Which of 12 crystals that contain tin has an effective electron mass of 0.59 mₑ, within 0.02 mₑ? The search answers this by calculating one candidate at a time with PBE in Quantum ESPRESSO 7.5. The band gap of each candidate is known from earlier calculations. The table lists these values.

```
candidate   structure  band gap (eV)
MgTa2SnO8        Amm2          2.242
Zr2SnN4          Imma          1.261
Hf2GeSnO8        Immm          1.886
KLaSn2O6       P4/mmm          1.167
BaSrTiSnO6      F-43m          2.874
TiSnPb2O6          Pm          1.869
ZnGeSn2O4          Cm          1.309
HfSnPb2O6         R3m          2.972
Hf3Sn3N8          P-6          1.056
SnPbB2O6          R-3          3.142
SiGeSn2O8          Pm          1.213
HfSiGeSnO8         P2          2.360
```

Among crystals that contain tin, a larger band gap mostly goes with a larger effective electron mass. The search uses this to pick candidates.

The search starts with MgTa2SnO8. The result is 1.02 mₑ. This result is too high. A crystal with a smaller band gap is therefore next. This is Hf3Sn3N8, with a band gap of 1.056 eV. It gives 0.32 mₑ. A linear estimate gives about 1.513 eV for the band gap. Among the remaining crystals, ZnGeSn2O4 at 1.309 eV is nearest. It gives 0.52 mₑ. This is below the target. The next crystal is TiSnPb2O6, whose band gap of 1.869 eV is larger. It gives 0.60 mₑ. This value is close enough to the target. No further crystal is checked.